The aim is to find which of 8 crystals that contain lanthanum has an effective electron mass of 0.71 mₑ, within 0.08 mₑ. The effective electron mass is calculated with RPBE in SIESTA, one candidate at a time.

Earlier calculations provide the band gaps below for the candidates.

```
candidate	structure	band gap (eV)
KLaHf2O6	Amm2	3.45
LaGa2BiO6	R32	2.29
LaSc2BiO6	R32	1.83
LaYSc2O6	R3	4.07
CsLaNF	R3m	1.79
La2InBiO6	P-6m2	1.44
Cs2LaTlCl6	Fm-3m	3.91
LaLuCl2O2	Imma	4.56
```

For crystals that contain lanthanum, earlier results show band gaps and effective electron masses rising together in most cases, and the choice of candidates follows this. First, Cs2LaTlCl6 is calculated: 4.96 mₑ. The result is too high. Next is CsLaNF, whose band gap is smaller (1.79 eV), giving 0.68 mₑ. This lies within tolerance, so this crystal is the one sought.